A crystal with a density of 4.1 g/cm³ within 0.3 g/cm³ is sought among 8 crystals of space group F-43m. The calculations, performed one candidate at a time, employ PBEsol in Quantum ESPRESSO.

The table below lists the previously known mean atomic mass of each candidate.

```
candidate  mean atomic mass (u)
InNiPd2                      97
KCaZrBiO6                    48
Li5BiO                       37
MnCr4FeS8                    41
Cu2PdSn                      88
Mg4SiSnO8                    27
YScIr4                      150
CsRbW4O12                    64
```

For crystals of space group F-43m, prior data suggest that the mean atomic mass and the density rise together: a higher mean atomic mass mostly coincides with a higher density. This relation is used to guide the search.

1. The search starts with Cu2PdSn, which gives 10.0 g/cm³.
2. With the result too high, Mg4SiSnO8 is selected for its lower mean atomic mass (27 u). Its calculated value is 4.2 g/cm³.

This identifies the crystal sought, and no further candidates need to be examined.